At which strain along [001] under uniaxial stress does the Fermi velocity of TiTaRu2 (P4/mmm) come to 3.184 ×10⁵ m/s, within 0.020 ×10⁵ m/s? This is found out here by a series of calculations with PBEsol, carried out in VASP 6.6.1. Calculations can be run only at the following settings: -1, -0.5, 0, +0.5 and +1 %.

The first run is made at 0 %, and a value of 3.150 ×10⁵ m/s is obtained. Since the value is too low and the right direction is not yet known, a second run is made at -0.5 %. This gives 3.053 ×10⁵ m/s. Since the last step went the wrong way, a setting on the other side is tried next: +0.5 %. This gives 3.236 ×10⁵ m/s. For the target of 3.184 ×10⁵ m/s, the two neighbouring settings 0 % and +0.5 % bracket the value, but each misses it by more than the tolerance. The closest result is therefore taken: 3.150 ×10⁵ m/s, obtained with 0 %. A linear estimate places the target at about +0.20 %.